**Searching over biaxial strain in the (100) plane for a target volume per atom in WP2 (C2/m)**

Here we search for one setting. What biaxial strain in the (100) plane brings the volume per atom of WP2 (C2/m) to 14.53 Å³? We accept any result within 0.04 Å³. The runs use UPET 0.3.1 with PET-OMat-S. Our choice is limited to -2, -1, 0, +1 and +2 %. Any other setting is outside what we can compute.

Run one, at 0 %, gives 14.91 Å³. So far the value is too high. Since stretching a crystal usually gives it more volume, the search moves to -1 %. That run gives 14.72 Å³. A linear estimate from the last two runs puts the target near -2.0 %. We take the closest setting we have, -2 %. The result is 14.52 Å³. That is within the tolerance, so the search ends.